# Using pressure to steer TiAl (P4/mmm) toward a chosen Young's modulus

This search concerns TiAl (P4/mmm): which pressure gives a Young's modulus of 196 GPa, within 1 GPa? Each run is a PBEsol calculation in Quantum ESPRESSO. We can only run the calculations at 0, 2, 4, 6 and 8 GPa.

We start at 0 GPa and get 180 GPa. The value from the first run, made at the extreme setting, is too low. With only one direction left, we take 2 GPa next. The result is 186 GPa. A straight line through the last two runs reaches the target at about 5.3 GPa. The nearest available setting is 6 GPa, which gives 197 GPa. This meets the target of 196 GPa within the tolerance. The search is complete.